Using PBEsol in VASP 6.6.1, I look for the biaxial strain in the (001) plane at which the maximum zone-centre phonon frequency without LO shift of ScN (rock salt) equals 346.96 cm⁻¹, within 2.00 cm⁻¹. For this exercise, runs are possible at 0, +0.75, +1.5 and +2.25 % only.

At 0 %, the first result is 304.64 cm⁻¹. Because the first setting was already the last one available in its direction, a value that is too low leaves me with one side to search. I pick +1.5 % and obtain 333.75 cm⁻¹. By a straight line through the two most recent points, the target lies at about +2.18 %. At +2.25 %, the closest setting I can use, I get 346.61 cm⁻¹. This is within the tolerance of the target, so I stop here after three runs.